# Crystals of space group P-6m2 that contain vanadium screened for a target transverse speed of sound

Target: transverse speed of sound of 1.9 km/s, within 0.1 km/s, among 10 crystals of space group P-6m2 that contain vanadium. Method PET-OMat-S, program UPET 0.3.1, one candidate per run.

The table below lists the mean nearest-neighbour distance for each candidate, as obtained in earlier calculations.

| candidate | mean nearest-neighbour distance (Å) |
|---|---|
| TaV2N3 | 2.11 |
| V5MoN6 | 2.08 |
| Ta2Nb2VN5 | 2.20 |
| Hf7V | 3.01 |
| Hf6VSiC4 | 2.37 |
| Ta4VN5 | 2.20 |
| V3Mn3Sn2 | 2.53 |
| Ta6VSiC4 | 2.29 |
| TaNbVN3 | 2.17 |
| HfV5N6 | 2.08 |

Earlier results for crystals of space group P-6m2 that contain vanadium show that those with a larger mean nearest-neighbour distance mostly have a lower transverse speed of sound. This trend, which holds for crystals of space group P-6m2 that contain vanadium, was used to guide the choice.

The first candidate is HfV5N6. Its transverse speed of sound comes out as 4.4 km/s. Too high. Next is V3Mn3Sn2, whose mean nearest-neighbour distance is larger (2.53 Å). Result: 2.6 km/s. This is too high, so a crystal with a larger mean nearest-neighbour distance is taken next: Hf7V, with 3.01 Å. It gives 1.9 km/s. With this result the search ends, since this crystal is the one being looked for.